Our target is a volume per atom of 15.976 Å³ for TaNbP2 (Imm2), with a tolerance of 0.005 Å³. The setting we vary is the strain along [100] under uniaxial stress, and each run uses PBE in the unnamed code. Only the settings -1, -0.5, 0, +0.5 and +1 % can be used for runs.

At 0 %, the first calculation gives 15.949 Å³. The next run uses +1 %. It was chosen because the value so far is too low and because stretching a crystal usually gives it more volume. The result is 16.003 Å³.

A straight line through the last two runs reaches the target at about +0.50 %. The nearest setting available is +0.5 %, which gives 15.974 Å³. That is close enough to 15.976 Å³ to fall within the tolerance, and the search stops after three runs.